**Searching crystals that contain gallium for a chosen effective electron mass**

The question was which of 10 crystals that contain gallium had an effective electron mass of 0.379 mₑ, within 0.010 mₑ. We calculated the effective electron mass one candidate at a time, with PBE in VASP.

From earlier calculations we already had the band gap of each candidate, listed below.

```
candidate   structure  band gap (eV)
YAl2GaO6           R3            4.1
AlGa2As3           R3            0.5
Sc2AlGaN4         R3m            0.7
YGa9In2N12         P1            1.2
ScZnGaO4          R3m            2.3
SrLuGaO4         I4mm            3.5
YGaBN3           P3m1            1.3
GaP          wurtzite            1.3
Y2GaH9          P-3m1            2.1
Ga2Cd3GeO8         Cm            0.4
```

Among crystals that contain gallium, earlier results showed a larger band gap mostly going with a larger effective electron mass, and that guided which candidate we picked. We picked GaP to start with, and it came out at 0.179 mₑ. Since the result was below the target, we moved to a larger band gap and took ScZnGaO4 (2.3 eV), which gave 0.328 mₑ. The value was too low. Next came SrLuGaO4, a crystal with a larger band gap (3.5 eV), and it gave 0.334 mₑ. To bring the value up, the next pick had a larger band gap. It was YAl2GaO6, whose band gap was 4.1 eV, and the result was 0.379 mₑ. So YAl2GaO6 met the target, at 0.379 mₑ.